We want the mean nearest-neighbour distance of Tl3AsS3 (R3m) at 2.636 Å, within 0.006 Å. Calculations with PBE in VASP tell us which share of As replaced by Sb achieves this. Here the calculation accepts only a few settings, namely 0, 33.3, 66.7 and 100 %.

We start with 100 % and obtain 2.720 Å. Our first choice is the setting at one end of the range, and the result is too high. Only one side is left to search. We continue with 33.3 %, which gives 2.648 Å. The direction is right and the step too short, so we continue to 0 % and obtain 2.617 Å. No available setting meets the tolerance. The target of 2.636 Å falls between 0 % and 33.3 %, of which 33.3 % comes closer with 2.648 Å. Interpolating linearly between them, we expect the target at roughly 20 %.